The task: among 12 platinum-doped crystals, find one whose change in volume per atom is 1.769 %, within 0.070 %. We run PBE in VASP for one crystal at a time. Earlier calculations give the distance to the site's neighbours of each candidate. Here they are.

| candidate | crystal structure | defect | mean distance to neighbours (Å) |
|---|---|---|---|
| PdSbTe | P2_13 | Pt-doped, cell of 24 atoms | 2.7429 |
| LaNi2 | cubic Laves | Pt-doped, cell of 24 atoms | 2.6681 |
| InTlCu2Se4 | I-4 | Pt-doped, cell of 32 atoms | 2.4726 |
| HfNi2 | cubic Laves | Pt-doped, cell of 24 atoms | 2.5345 |
| ScAuGe | P6_3mc | Pt-doped, cell of 36 atoms | 2.6760 |
| Pd | fcc | Pt-doped, cell of 27 atoms | 2.7859 |
| Fe | I4/mmm | Pt-doped, cell of 32 atoms | 2.5554 |
| PdPb2 | I4/mcm | Pt-doped, cell of 24 atoms | 3.0036 |
| HfPd2 | I4/mmm | Pt-doped, cell of 27 atoms | 2.8504 |
| Ru | hcp | Pt-doped, cell of 36 atoms | 2.7201 |
| Fe3Ni20B6 | Fm-3m | Pt-doped, cell of 29 atoms | 2.1825 |
| MgCu2 | cubic Laves | Pt-doped, cell of 24 atoms | 2.5859 |

To choose, we use what earlier results show for platinum-doped crystals. Those with a larger distance to the site's neighbours mostly have a smaller change in volume per atom.

We begin with Pt-doped Ru and get 0.340 %.

That is too low. So next we pick a crystal with a smaller distance to the site's neighbours: Pt-doped HfNi2, at 2.5345 Å. It gives 1.732 %.

The search is over after two runs: this crystal is the one we were looking for.